# Finding a crystal with a given maximum zone-centre phonon frequency without LO shift among crystals of space group P3m1

Our task is to find a crystal. It should have a maximum zone-centre phonon frequency without LO shift of 245.56 cm⁻¹, within 10.00 cm⁻¹. The candidates are 13 crystals of space group P3m1, and we calculate them one by one with LDA in CP2K 2026.2.

Before we start, let us look at what is known. Earlier calculations provide the volume per atom of each candidate. The table lists them.

| candidate | volume per atom (Å³) |
|---|---|
| Cd3SeS2 | 25.409 |
| Ca2BiCl | 32.796 |
| Ga2SbAs | 24.994 |
| Si3Ge5 | 20.881 |
| GaInSbAs | 27.711 |
| AlIn2As3 | 25.773 |
| CdHg2Te2S | 30.593 |
| GaIn3Se3S | 26.168 |
| GaAlAs2 | 22.262 |
| GaBP2 | 15.298 |
| Ga3InS4 | 21.711 |
| GeSn2C | 20.762 |
| InSbAsN | 22.080 |

Earlier work on crystals of space group P3m1 gives us a hint. If the volume per atom is larger, the maximum zone-centre phonon frequency without LO shift is mostly lower. We follow this hint when choosing.

First we calculate GaAlAs2. The result is 362.81 cm⁻¹. The value lies above the target. The next candidate should have a larger volume per atom. GaIn3Se3S has 26.168 Å³, and it gives 286.12 cm⁻¹. A linear estimate from the last two results places the target near a volume per atom of 28.234 Å³. The closest remaining candidate is GaInSbAs, at 27.711 Å³, giving 246.79 cm⁻¹. This crystal fits. The search is over.